The goal is an effective hole mass of 0.839 mₑ for W2TeS3 (P3m1), with a tolerance of 0.005 mₑ, and the setting we vary is the strain along [1-100] under uniaxial stress. Each run is a PBE+D3(BJ) calculation in VASP 6.6.1. The set of possible runs is limited to -3.6, -2.4, -1.2 and 0 %.

Starting at -3.6 %, the result is 0.871 mₑ.

So the opening run was at the edge of the range, and it gave too high a value. There is no room to go further out, which means every remaining candidate is on one side. We take -1.2 % next and get 0.797 mₑ.

A straight line through the last two results hits the target at roughly -2.6 %. The nearest setting to that is -2.4 %, which gives 0.836 mₑ.

This is close enough to the target of 0.839 mₑ, and we can stop.